**Search among crystals of space group P-31m for a target density**

Candidates: 10 crystals of space group P-31m. Wanted: a density of 4.5 g/cm³, allowing 0.5 g/cm³. Each is calculated in turn with MACE-MPA-0 in MACE. Each candidate's mean atomic mass, known beforehand, is listed below.

| candidate | mean atomic mass (u) |
|---|---|
| BaNb2O6 | 46.6 |
| AlIn5Ag6O12 | 60.0 |
| Li3AlGa2O6 | 23.6 |
| Mo2C | 68.0 |
| W2C | 126.6 |
| Zr4Al2CO | 55.9 |
| Ni2Ir7 | 162.5 |
| Cr2C | 38.7 |
| Al5InAg6O12 | 45.4 |
| HfTi5N6 | 41.8 |

Past results for crystals of space group P-31m: where the mean atomic mass is higher, the density is mostly higher too. Choosing candidates on that basis.

First candidate: HfTi5N6, density 6.8 g/cm³. Too high, so next a crystal with a lower mean atomic mass: Li3AlGa2O6 (mean atomic mass 23.6 u), which gives 4.3 g/cm³. Match found: this is the crystal that was looked for. Search closed.